Calculations with PBE in VASP are used to locate the strain along [100] under uniaxial stress at which the volume per atom of Hf2Ni2Si3Ge (Pm) equals 16.38 Å³ to within 0.01 Å³. Runs are available only at -2, -1, 0, +1 and +2 %.

We begin at −2 % and obtain 16.32 Å³. The last result is too low. Given that stretching a crystal usually gives it more volume, the search continues with 0 %. The result there is 16.42 Å³. From the last two runs, a straight line places the target at roughly −0.8 %, so the nearest available setting, −1 %, is run next and gives 16.38 Å³. The value falls inside the tolerance, and the search ends here.